The aim was to find the biaxial strain in the (001) plane at which the band gap of Zr3HfO8 (P-4m2) reached 4.20 eV, within 0.01 eV. This was answered with PBEsol+SOC calculations in VASP 6.6.1. The structures used here came from an earlier relaxation with PBEsol. The set of settings was fixed in advance at -2.4, -1.6, -0.8 and 0 %, so runs could be made at these values only.

The run at 0 % came first and gave 4.06 eV. After the first run at an extreme setting gave a value that was too low, the search was limited to settings on one side. The result for −1.6 % was 4.17 eV.

A straight line through the last two runs reached the target at about −2.04 %. The nearest setting available, −2.4 %, gave 4.20 eV. This was within the tolerance, and the search ended after three runs.